For CdS (wurtzite), the share of S replaced by Te that gives a Young's modulus of 42 GPa within 1 GPa is determined with PET-OMAD-S, using UPET. Calculations can be carried out at 0, 25, 50, 75 and 100 % and at no other settings.

A value of 39 GPa results from the initial run at 50 %. A second run at 100 % is needed, because the first value is too low and one run gives no direction. It yields 35 GPa. The direction of the last step was incorrect. A run on the opposite side, at 25 %, gives 42 GPa. The target of 42 GPa is thereby met within the tolerance. No further runs are needed.